**Adjusting the volume per atom of In3Ni8Bi (P-6m2) by varying the pressure**

We wish to determine the pressure that brings the volume per atom of In3Ni8Bi (P-6m2) to 14.34 Å³, to within 0.03 Å³. The calculations are made in VASP with PBE. In the present case, a calculation can be run at 0, 1.5, 3 and 6 GPa only.

The first run, at 0 GPa, gives 14.51 Å³. The current value is too high. From physics we expect the following: pressure lowers the volume per atom. Following this, we continue with 1.5 GPa and obtain 14.35 Å³. This is within the tolerance of the target, so the search ends here after two runs.